Which of these 11 crystals that contain arsenic has a density of 3.718 g/cm³? We accept anything within 0.070 g/cm³ and check candidates one by one with GFN1-xTB calculations in tblite 0.8.0. For every candidate we already know the mean atomic mass, listed below.

| candidate | mean atomic mass (u) |
|---|---|
| Al2InAsP2 (Cm) | 51 |
| Al3Ga3As5P (P3m1) | 58 |
| InAs (P4/mmm) | 95 |
| AlIn2BAs4 (P3m1) | 71 |
| Al5GaAs4P2 (Cm) | 47 |
| In4AsP3 (P3m1) | 78 |
| Ga5SbAs4 (Imm2) | 77 |
| AlGa4SbAs4 (Cm) | 73 |
| In6SbAs4P (P3m1) | 95 |
| Al3Ga3SbAs5 (Cm) | 66 |
| GaIn4AsP4 (R3m) | 73 |

We can use a trend from earlier results: among crystals that contain arsenic, the mean atomic mass and the density mostly rise together. So when the density should be higher, we pick a candidate whose mean atomic mass is higher.

Our first choice is Ga5SbAs4, and we get 5.113 g/cm³.

Too high. Al2InAsP2, whose mean atomic mass is 51 u, is lower in mean atomic mass and gives 3.698 g/cm³.

This result is close enough to 3.718 g/cm³, which makes it the crystal we were after.